### A screen of crystals of space group P3m1 that contain nitrogen for a chosen shear modulus

Which of 11 crystals of space group P3m1 that contain nitrogen has a shear modulus of 48.5 GPa, within 6.0 GPa? We calculate the shear modulus with PBEsol in VASP 6.6.1, one candidate at a time.

Earlier calculations give the formation energy of each candidate:

| candidate | formation energy (eV/atom) |
|---|---|
| Hf2NbCN2 | −1.51 |
| Al2BN3 | −1.16 |
| In3SbPN | 0.14 |
| Al2GaN3 | −1.20 |
| AlGa2As2N | −0.27 |
| Ta3VN2 | −0.95 |
| Al2GaBN4 | −1.00 |
| ScAl5N6 | −1.48 |
| InBSbN | 0.11 |
| InSiCN | −0.12 |
| HfNbV2N4 | −1.37 |

In crystals of space group P3m1 that contain nitrogen, formation energy and shear modulus mostly move in opposite directions: a higher formation energy goes with a lower shear modulus. Earlier results show this, and we use it here.

First candidate: In3SbPN. Result: 22.0 GPa. The result is below the target. Next: a crystal with a lower formation energy, namely InSiCN (−0.12 eV/atom). Result: 99.0 GPa. From a straight line through the two most recent points, a formation energy of about 0.05 eV/atom is expected to meet the target. Among those left, InBSbN (0.11 eV/atom) is nearest, and its result is 45.2 GPa. This crystal meets the target of 48.5 GPa. The search ends after three runs.